**Identification of a crystal with a specified mean nearest-neighbour distance among crystals of the CdI2 type**

For 14 crystals of the CdI2 type, the task is to find one whose mean nearest-neighbour distance equals 2.72 Å within 0.03 Å, by calculating the mean nearest-neighbour distance of single candidates in the unnamed plane-wave code with rVV10.

The candidates and their previously known mean atomic masses are as follows.

\begin{tabular}{lr}
\hline
candidate & mean atomic mass (u) \\
\hline
TiTe2 & 101.0 \\
MnCl2 & 41.9 \\
PtS2 & 86.4 \\
ZrSe2 & 83.1 \\
TaSe2 & 113.0 \\
TaS2 & 81.7 \\
HfS2 & 80.9 \\
TaO2 & 71.0 \\
Se2C & 56.7 \\
ZrTe2 & 115.5 \\
FeBr2 & 71.9 \\
GeO2 & 34.9 \\
SiS2 & 30.7 \\
HfTe2 & 144.6 \\
\hline
\end{tabular}

Earlier results for crystals of the CdI2 type show that those with a higher mean atomic mass mostly have a larger mean nearest-neighbour distance. This is used to guide the choice of candidates.

The search begins with SiS2, giving 2.34 Å. As the last result is too low, FeBr2, with a higher mean atomic mass (71.9 u), was calculated next and gave 2.64 Å. A linear estimate from the last two points places the target near a mean atomic mass of 82.9 u. The closest remaining candidate is ZrSe2, at 83.1 u, which yielded 2.72 Å. This crystal reproduces 2.72 Å within the tolerance and is therefore the one that was looked for.